At which thickness of a film with (11-20) faces does the ionisation energy of GaCdSbSe (R3m) come to 5.117 eV, within a tolerance of 0.010 eV? To answer this, a series of PBEsol calculations was run in the unnamed plane-wave code. Calculations are available only at 6.5, 10.8, 15.1 and 19.4 Å, so the answer can be given only in terms of these settings.

A first calculation at 10.8 Å gives a value of 5.027 eV.

With the value too low and only one point available, it is unclear which way the setting should move, so a further run is made at 15.1 Å, where the result is 4.952 eV.

The last step went the wrong way, so the next run is made on the other side, at 6.5 Å, giving 5.110 eV.

The result is thus within the tolerance, which concludes the search after three runs.